## LaInPt4 (F-43m): the biaxial strain in the (001) plane required for a given volume per atom

Calculations with PBEsol in VASP 6.6.1 were used to find the biaxial strain in the (001) plane at which LaInPt4 (F-43m) has a volume per atom of 18.625 Å³, within 0.010 Å³. Calculations are restricted to the settings -1, -0.5, 0, +0.5 and +1 %, and no others can be run.

A value of 18.398 Å³ was obtained from the first run, at -1 %. Because the result so far was too low and stretching a crystal usually gives it more volume, -0.5 % was chosen next. It gave 18.472 Å³.

A straight line through the last two runs reaches the target at about +0.53 %. The nearest available setting, +0.5 %, was run next and gave 18.621 Å³. The tolerance is met by this value, so the search was concluded.